Which of 10 crystals that contain mercury has a minimum direct gap of 0.6 eV, within 0.1 eV? The minimum direct gap is calculated with PBEsol in FLEUR, one candidate at a time. These calculations use structures that had already been relaxed with r2SCAN.

Each candidate's mean atomic mass is already available, as the table shows.

```
candidate         mean atomic mass (u)
HgPt3O6 (Cmmm)                    88.2
Na2HgO2 (I4/mmm)                  55.7
Zn3HgS4 (P3m1)                    65.6
K2HgO2 (I4/mmm)                   62.2
MgHgO2 (R-3m)                     64.2
HgSe (P3_221)                    139.8
HgF2 (fluorite)                   79.5
HgTe (P3_221)                    164.1
Cd5HgS6 (P3m1)                    79.6
Cu2HgI4 (I-42m)                  119.3
```

The choice is guided by earlier results for crystals that contain mercury, in which a higher mean atomic mass mostly comes with a smaller minimum direct gap. We begin with HgF2. Its minimum direct gap comes out as 0.8 eV. The result is above the target. We therefore turn to a crystal with a higher mean atomic mass, namely HgPt3O6 (88.2 u), and obtain 0.2 eV. A straight line through the last two results puts the target at a mean atomic mass of about 82.4 u. Among the remaining candidates, Cd5HgS6 comes nearest, with 79.6 u, and gives 0.6 eV. This crystal meets the target of 0.6 eV within the tolerance, so it is the one we wanted.